Which of the crystals that contain selenium has the wanted density

The question is which of 10 crystals that contain selenium has a density of 7.4 g/cm³, within 0.1 g/cm³. We calculate the density with PBE+D3(BJ) in VASP, one candidate at a time. What we already know for every candidate is the mean atomic mass, listed here.

```
candidate           mean atomic mass (u)
NbReSe3S (P3m1)                     91.3
Sn4Se3S5 (Pm)                       72.7
GaSe (rock salt)                    74.3
Bi2As2Te5Se (P2/m)                 128.5
Hf3Te3Se2S (Cm)                    123.1
W3MoSe5S3 (Cm)                      94.9
Sb4TeSe4O (Cm)                      94.7
ZrPtSe4 (C2/m)                     100.4
W2TeSe3 (C2/m)                     122.0
ScSbSe3 (Pnma)                      80.7
```

The choice is guided by earlier results for crystals that contain selenium, in which a higher mean atomic mass mostly came with a higher density. Let's begin with ScSbSe3. Its density is 5.8 g/cm³. Since that's too low, we look for a higher mean atomic mass. For ZrPtSe4 the mean atomic mass is 100.4 u, and the result is 7.4 g/cm³. This result falls within the tolerance, which makes this crystal the one being looked for.